# Screening crystals that contain sulfur for effective hole mass

Calculations with GLLB-SC in GPAW 26.7.0, carried out for one candidate at a time, are used to find which of 14 crystals that contain sulfur has an effective hole mass of 0.33 mₑ within 0.02 mₑ. Before these calculations, the structures had been relaxed using r2SCAN. Values of band gap for the candidates, obtained in earlier calculations, are collected in the table below.

```json
[
  {"candidate": "InTlS2", "structure": "R-3m", "band gap (eV)": 1.43},
  {"candidate": "Zn3CdTeSe2S", "structure": "Pmm2", "band gap (eV)": 1.63},
  {"candidate": "Mg3CdTeS3", "structure": "P3m1", "band gap (eV)": 2.16},
  {"candidate": "Ba3SeS2", "structure": "P-3m1", "band gap (eV)": 4.29},
  {"candidate": "ZnCd2HgS4", "structure": "Pm", "band gap (eV)": 1.78},
  {"candidate": "ZnAlGaS4", "structure": "I-4", "band gap (eV)": 4.83},
  {"candidate": "Mg3Se2S", "structure": "Cmc2_1", "band gap (eV)": 5.37},
  {"candidate": "GaInSeS", "structure": "Pmn2_1", "band gap (eV)": 2.50},
  {"candidate": "Zn3Cd2HgS6", "structure": "P1", "band gap (eV)": 2.36},
  {"candidate": "MgSnPbS3", "structure": "P3m1", "band gap (eV)": 0.64},
  {"candidate": "Cd4TeSeS2", "structure": "Pm", "band gap (eV)": 1.12},
  {"candidate": "BeCd2SeS2", "structure": "P3m1", "band gap (eV)": 2.01},
  {"candidate": "Na3SbS4", "structure": "I-43m", "band gap (eV)": 3.73},
  {"candidate": "Cd6Te4SeS", "structure": "P3", "band gap (eV)": 1.04}
]
```

The choice of candidates rests on a trend seen in earlier results for crystals that contain sulfur, where a larger band gap mostly comes with a larger effective hole mass.

For the first candidate, Na3SbS4, the calculation gives 1.11 mₑ.

As the result exceeds the target, the next candidate has a smaller band gap. This is Cd6Te4SeS, at 1.04 eV, which gives 0.24 mₑ.

Joining the two latest results by a straight line gives a band gap of roughly 1.32 eV for the target. Among those left, InTlS2 (1.43 eV) is nearest, and its result is 0.34 mₑ.

This crystal thus meets the target of 0.33 mₑ within the tolerance and ends the search after three runs.